The aim was to find which of 8 crystals that contain zinc had an effective hole mass of 2.396 mₑ, within 0.010 mₑ. The effective hole mass was calculated for one candidate at a time with PBEsol in Quantum ESPRESSO. For each candidate, the band gap from earlier calculations is given here.

```json
[
  {"candidate": "Zn3CdTe4 (P3m1)", "band gap (eV)": 0.89},
  {"candidate": "MgZnSe2 (Pca2_1)", "band gap (eV)": 1.90},
  {"candidate": "Zn3HgTe4 (P3m1)", "band gap (eV)": 0.37},
  {"candidate": "Zn3Cd2Te5 (R3m)", "band gap (eV)": 0.77},
  {"candidate": "Ca2Zn2SO3 (Pmm2)", "band gap (eV)": 1.27},
  {"candidate": "ZnCd3Te2Se2 (Pm)", "band gap (eV)": 0.32},
  {"candidate": "ZnCdSe2O6 (P2_1/c)", "band gap (eV)": 3.31},
  {"candidate": "Zn5Se4S (R3m)", "band gap (eV)": 1.28}
]
```

Earlier results for crystals that contain zinc showed that those with a larger band gap mostly had a larger effective hole mass. This guided the choice of candidates.

1. The search started from Ca2Zn2SO3, which gave 0.476 mₑ.
2. This was too low, so a crystal with a larger band gap came next: ZnCdSe2O6, with a band gap of 3.31 eV. It gave 2.399 mₑ.

This crystal satisfied the target within the tolerance, and no further candidates were checked.